Data on Mn6GeSnC2 (P4/mmm): mean nearest-neighbour distance versus biaxial strain in the (001) plane

This section follows a search for the biaxial strain in the (001) plane that brings the mean nearest-neighbour distance of Mn6GeSnC2 (P4/mmm) to 1.991 Å, with a tolerance of 0.003 Å, based on PBEsol runs in VASP. Runs are available at -4.5, -3, -1.5 and 0 % and at no other settings, which means the setting in question can only be one of these.

A first calculation at 0 % yields 2.048 Å. It is known that stretching a crystal usually moves its atoms apart. With the current value too high, this pointed the search toward −3 %, and the run there gave 2.011 Å. Drawing a straight line through the two most recent points puts the target at roughly −4.6 %, and the run at −4.5 %, the nearest available setting, yields 1.990 Å. With 1.990 Å at −4.5 %, the target of 1.991 Å is met, after three runs in total.